The aim was to find which of 13 crystals of three elements has a density of 3.65 g/cm³ to within 0.30 g/cm³. Candidates were calculated one after another with VASP 6.6.1 at the r2SCAN+rVV10 level. The candidates are listed below together with their known mean atomic mass.

| candidate | structure | mean atomic mass (u) |
|---|---|---|
| NaNbI6 | R-3 | 109.7 |
| CaAgI3 | cubic perovskite | 105.7 |
| MgBH5 | P4/mmm | 5.7 |
| SrHfBr6 | R-3 | 93.2 |
| ScAlH6 | R-3 | 9.7 |
| Ta2PtN4 | P4/mmm | 87.6 |
| InSbH6 | Amm2 | 30.3 |
| CaSiH6 | R-3m | 9.3 |
| ZrSnI6 | R-3 | 121.4 |
| ZnHg2Te3 | P-3m1 | 141.6 |
| PtTeSe3 | cubic perovskite | 111.9 |
| YCuCl4 | I-4 | 49.0 |
| SrHfBr6 | Fm-3m | 93.2 |

For crystals of three elements, earlier results indicate that the density is mostly higher when the mean atomic mass is higher. This relation was applied in selecting the candidates. Initially, ZrSnI6 was calculated, and its density was found to be 5.11 g/cm³. The result lay above the target. Accordingly, a candidate with a lower mean atomic mass was selected, namely CaAgI3 (105.7 u), which gave 4.72 g/cm³. A straight line through the last two results put the target at a mean atomic mass of about 62.6 u. Of the candidates left, YCuCl4 came nearest, at 49.0 u, and gave 3.72 g/cm³. A value of 3.72 g/cm³ was found for YCuCl4, which meets the target. The search thus required three runs.